# Matching the band gap of GaAs (zinc blende) to a target through the thickness of a film with (110) faces

At which thickness of a film with (110) faces does the band gap of GaAs (zinc blende) reach 0.827 eV, within 0.040 eV? Calculations with WC+SOC in GPAW answer this. The geometries come from an earlier PBE relaxation. No setting other than 4.1, 8.1, 12.2 and 16.3 Å can be run.

The run at 8.1 Å comes first and gives 1.006 eV.

That is too high, and one run does not show which way to go, so a second run follows at 12.2 Å. It gives 0.819 eV.

The target, 0.827 eV, is met within tolerance, and the search ends.